Among 9 films with (0001) faces, the search looks for one with a maximum atomic spin moment of 1.706 μB, within 0.100 μB. Each candidate is calculated separately with WC in FLEUR. A prior relaxation with PBE provided the crystal structures for these calculations. The following table lists the density of states near the Fermi level for each candidate, taken from earlier calculations.

```
candidate,crystal structure,film,DOS within 0.2 eV of the Fermi level (states/eV per atom)
Fe2Ni2Ru(0001),–,"8 Å, Ru at the surface",1.19
CoCu2(0001),P-3m1,19.0 Å,0.86
Co(0001),hcp,18.1 Å,0.90
Cr2CN(0001),P-3m1,8.1 Å,0.69
Sm(0001),R-3m,6.1 Å,8.13
Al3Fe2(0001),–,"12 Å, Fe at the surface",1.13
Fe3Ni2(0001),–,"8 Å, Fe at the surface",1.35
Fe2Ni2W(0001),–,"8 Å, W at the surface",1.11
TiAg2(0001),–,"14 Å, Ti at the surface",0.89
```

Earlier results for films with (0001) faces show that those with a higher density of states near the Fermi level mostly have a larger maximum atomic spin moment. The search uses this to choose the next candidate.

The first run, for Fe3Ni2(0001), yields a maximum atomic spin moment of 3.033 μB.

Too high. The next candidate, Cr2CN(0001), has a lower density of states near the Fermi level of 0.69 states/eV per atom and gives 0.000 μB.

Linear estimate from the last two results: a density of states near the Fermi level of about 1.06 states/eV per atom. Nearest candidate left: Fe2Ni2W(0001), with 1.11 states/eV per atom, giving 2.396 μB.

The result is too high, so the next candidate has a lower density of states near the Fermi level: CoCu2(0001), with 0.86 states/eV per atom. It gives 1.627 μB.

The result is close enough to the target, and the search stops at this crystal.